Among 9 films with (111) faces, one is sought whose minimum direct gap equals 3.20 eV to within 0.20 eV. Candidates are calculated in turn with PBEsol, using Quantum ESPRESSO. Previous calculations have established the mean nearest-neighbour distance of all candidates. The values are collected in the table that follows.

```
candidate      crystal structure                             film  mean nearest-neighbour distance (Å)
CaClF(111)                     –            8 Å, F at the surface                                 2.77
CaCl2(111)              fluorite                           11.5 Å                                 2.86
PbF2(111)               fluorite                           13.6 Å                                 2.47
Li2S(111)           antifluorite                           13.1 Å                                 2.43
Cs2SnCl6(111)              Fm-3m                           11.9 Å                                 2.70
CdF2(111)               fluorite                           12.5 Å                                 2.34
Si3F(111)                      –  9 Å, H-capped, F at the surface                                 1.98
KNa3O2(111)                    –           13 Å, K at the surface                                 2.42
Na2Li8O5(111)                  –          13 Å, Na at the surface                                 2.00
```

Earlier results for films with (111) faces show that those with a larger mean nearest-neighbour distance mostly have a larger minimum direct gap. This guides the choice of candidates. For CaClF(111), the first candidate, the calculation yields 5.01 eV. Being too high, this result points to a crystal with a smaller mean nearest-neighbour distance. The choice falls on PbF2(111) (2.47 Å), which yields 4.28 eV. The last two results, joined by a straight line, suggest a mean nearest-neighbour distance of about 2.03 Å. Among the candidates not yet calculated, Na2Li8O5(111) (2.00 Å) is closest. It gives 0.18 eV. A straight line through the preceding two results points to a mean nearest-neighbour distance of about 2.35 Å. The candidate nearest this value is CdF2(111) (2.34 Å), for which 3.32 eV is obtained. The search thus ends with this crystal, whose value matches the target of 3.20 eV within the tolerance.